For YGaN2 (P3m1), the biaxial strain in the (0001) plane is sought that gives a minimum direct gap of 1.35 eV, with a tolerance of 0.02 eV. All runs use PBEsol in Quantum ESPRESSO. Only the settings -3, -2, -1 and 0 % are available for the calculations.

An initial run at 0 % returns 1.13 eV. Since the result at the extreme setting was already too low, the search continues on the one remaining side with -1 %, which gives 1.36 eV. The result agrees with the target of 1.35 eV to within the tolerance, so the search is complete after two runs. Exactly 1.35 eV would, by interpolation, correspond to about -0.96 %.